We now ask at which biaxial strain in its plane the electron affinity of AlI3 (single layer) reaches 3.80 eV, to within 0.01 eV, and we answer this with calculations using PBEsol in ABINIT. Before these calculations were made, the crystal structures had been relaxed with a different method, r2SCAN. The calculations, however, can be carried out only at 0, +1, +2 and +3 %, so any answer has to come from among these settings.

Our first run is made at 0 % and returns 3.77 eV. The first run was made at one end of the range of settings, and its value came out too low. Only settings on one side of it are left to try, so we turn next to +2 %, which gives 3.83 eV. Fitting a straight line to the last two points, we expect the target at about +1.0 %, so the next run is at +1 %, the nearest available setting. It yields 3.80 eV. That falls within the tolerance, so no further runs are needed, and the search is complete after three runs.